# Search for a given band gap among crystals that contain gallium

The target is a band gap of 1.37 eV, within 0.05 eV, among 10 crystals that contain gallium. Each candidate is calculated in turn with WC, using FLEUR. The crystal structures had been relaxed with r2SCAN before these calculations. Below, the candidates appear with their mean atomic mass, which is known in advance.

```
candidate     structure  mean atomic mass (u)
GaSb             P4/mmm                  95.7
InGaZnO4            R3m                  44.8
GaAs        zinc blende                  72.3
GaIr               Pnma                 131.0
Ga3Fe          P4_2/mnm                  66.3
GaIr          CsCl type                 131.0
Al2GaInSb4        P-42m                  90.7
NaGaSe2            R-3m                  62.7
GaS           rock salt                  50.9
ScGaN2             Pmmn                  35.7
```

For crystals that contain gallium, earlier results show that the band gap is mostly smaller where the mean atomic mass is higher. This rule guides which candidate comes next.

For GaS, the first candidate, the calculation gives 0.00 eV. With the result too low, ScGaN2 is chosen for its lower mean atomic mass of 35.7 u. It returns 1.39 eV. This crystal matches the target of 1.37 eV and is the one that was looked for. The search ends after two runs.